Using WC in FLEUR MaX-R8.1, I calculate the band gap of one candidate at a time until one of 11 crystals that contain cadmium reaches 1.22 eV, within 0.06 eV. For the structures themselves I relied on a prior relaxation with r2SCAN.

I do not need to calculate the mean atomic mass. It is known for all candidates and listed here.

```json
[
  {"candidate": "Cd3TeSe2", "structure": "P3m1", "mean atomic mass (u)": 103.80},
  {"candidate": "CdAu3", "structure": "Fm-3m", "mean atomic mass (u)": 175.83},
  {"candidate": "MgCdSeS", "structure": "Pmm2", "mean atomic mass (u)": 61.94},
  {"candidate": "MgCd3O4", "structure": "Cmmm", "mean atomic mass (u)": 53.19},
  {"candidate": "Zn3CdO4", "structure": "Cm", "mean atomic mass (u)": 46.57},
  {"candidate": "Ga2CdO4", "structure": "spinel", "mean atomic mass (u)": 45.12},
  {"candidate": "CdAg2SiTe4", "structure": "I-42m", "mean atomic mass (u)": 108.33},
  {"candidate": "Ga2CdS4", "structure": "spinel", "mean atomic mass (u)": 54.30},
  {"candidate": "MgCdSe2", "structure": "P3m1", "mean atomic mass (u)": 73.66},
  {"candidate": "Cd4Bi2O", "structure": "I4/mmm", "mean atomic mass (u)": 126.23},
  {"candidate": "Mg5CdO6", "structure": "P4/mmm", "mean atomic mass (u)": 27.49}
]
```

I choose the next candidate using a trend from earlier results: in crystals that contain cadmium, a higher mean atomic mass mostly comes with a smaller band gap.

The first candidate is CdAg2SiTe4. Its band gap comes out as 0.18 eV.

That is too low, so I turn to a crystal with a lower mean atomic mass: Ga2CdO4, whose mean atomic mass is 45.12 u. It gives 1.67 eV.

From the last two results, a straight line suggests a mean atomic mass near 64.21 u. I take MgCdSeS, the nearest of those left at 61.94 u, and obtain 1.50 eV.

A linear estimate based on the last two results points to a mean atomic mass of about 89.64 u. With 103.80 u, Cd3TeSe2 is the closest candidate left. It gives 0.00 eV.

Fitting a straight line through the two latest results, I estimate a mean atomic mass of about 69.75 u. No remaining crystal is closer than MgCdSe2, with 73.66 u, which gives 1.23 eV.

So this is the crystal the search was after, and I stop here.